We search 8 crystals that contain carbon for a band gap of 2.316 eV, within 0.050 eV, running optB88-vdW in CP2K for one candidate at a time. Structural relaxation was done beforehand, with HSE06+D3.

Below, each candidate appears with its mean atomic mass, which is already known.

```
candidate         mean atomic mass (u)
H4CN2O (Pnma)                     7.51
TeH4CN2 (Pnma)                   21.46
PH2SeC8F3 (P-1)                  17.67
RuC3Br2O3 (C2/m)                 38.32
H4CSN2 (Pmc2_1)                   9.51
H2SeC4N (P2_1/c)                 17.88
H4SeCN2 (Pmc2_1)                 15.38
FeC5O5 (C2/c)                    17.81
```

We choose candidates with one rule in mind: in earlier results for crystals that contain carbon, those with a higher mean atomic mass mostly had a smaller band gap.

Candidate one: H4SeCN2. Result: 2.887 eV. That result is too high, so a crystal with a higher mean atomic mass comes next: TeH4CN2, whose mean atomic mass is 21.46 u. It gives 2.695 eV. The value is above the target. A higher mean atomic mass is therefore sought, and RuC3Br2O3 (38.32 u) is calculated next, giving 2.316 eV. That matches the target within the tolerance. This crystal is the one we were looking for.